**Setting the volume per atom of ScGa2InO6 (R3) by means of the strain along [1-100] under uniaxial stress**

To find the strain along [1-100] under uniaxial stress that gives ScGa2InO6 (R3) a volume per atom of 11.31 Å³ within 0.01 Å³, I ran a series of SevenNet-0 calculations with SevenNet 0.13.0. I could run the calculations only at the following settings: -2, -1, 0, +1 and +2 %.

The starting point was −2 %, where the value came out as 11.21 Å³. The last result was too low, and because stretching a crystal usually gives it more volume, the following run used 0 %. It returned 11.27 Å³.

From a straight line through the previous two runs, I estimated about +1.3 %. The nearest setting available was +1 %, where the value came out as 11.31 Å³. The result meets the target of 11.31 Å³ within the tolerance, which ended the search after three runs.